At which number of layers does Ga2TeSe (R3m) have a band gap of 0.3 eV? We accept a deviation of 0.1 eV. The calculations use PBE+D3(BJ) in VASP. Only the settings 1, 2, 3 and 4 layers can be used for the runs.

First we calculate at 2 layers. This gives 0.9 eV.

Too high. With only one run, the direction is unknown. So we try 4 layers next and get 0.3 eV. This is within the tolerance, so the search ends.